Which of 15 crystals of four elements has a volume per atom of 27.32 Å³, within 0.70 Å³? Candidates were calculated one at a time using r2SCAN in VASP 6.6.1. The table below gives the known mean atomic mass for every candidate.

| candidate | structure | mean atomic mass (u) |
|---|---|---|
| BaCuRuAs2 | I-4m2 | 90.4 |
| PtIrRuW | Pmm2 | 168.1 |
| Nb2Cd3Sb3P | R3m | 102.1 |
| AlInSbAs | Pmn2_1 | 84.6 |
| Ca2SiSnP4 | I-4 | 43.9 |
| Ca2ZrHfO6 | Fm-3m | 44.6 |
| SrHfSb2Te2 | P4mm | 127.5 |
| YSc2GaN4 | R-3m | 38.1 |
| Zr2As3S12N | Pm | 44.8 |
| ScZn4AlO7 | P6_3/mmc | 34.3 |
| Ti5TaAl2C4 | P3m1 | 43.5 |
| MgCd2Se2S | P-3m1 | 73.2 |
| ZnGaNO | Pmc2_1 | 41.3 |
| NaAlSeS | R3m | 40.3 |
| La3YTe4O4 | C2 | 90.0 |

For crystals of four elements, earlier results indicated that the volume per atom was mostly larger where the mean atomic mass was higher. The search made use of this.

La3YTe4O4 was calculated first. Its volume per atom came out at 23.01 Å³. With the result too low, the search moved to a higher mean atomic mass: SrHfSb2Te2 (127.5 u), which gave 28.61 Å³. Since the value exceeded the target, Nb2Cd3Sb3P was chosen for its lower mean atomic mass of 102.1 u. The result was 26.92 Å³. The result met the target of 27.32 Å³ within the tolerance, so this was the crystal being sought.